Goal: find the share of Se replaced by S that gives HgSe (zinc blende) a volume per atom of 24.8 Å³, to within 0.2 Å³. Method: LDA in GPAW. The available settings are 0, 25, 50, 75 and 100 %. No other values can be run.

The first run is at 25 %. It gives 27.1 Å³.

This is too high. One run does not show which way to go. So a second run is made at 0 %. It gives 28.0 Å³.

The linear estimate from the last two runs is about 89 %. We take 100 %, the closest available setting. The result is 24.7 Å³.

This meets the target of 24.8 Å³. The search took three runs.

Table of runs, in the order made:

| share replaced (%) | volume per atom (Å³) |
|---|---|
| 25 | 27.1 |
| 0 | 28.0 |
| 100 | 24.7 |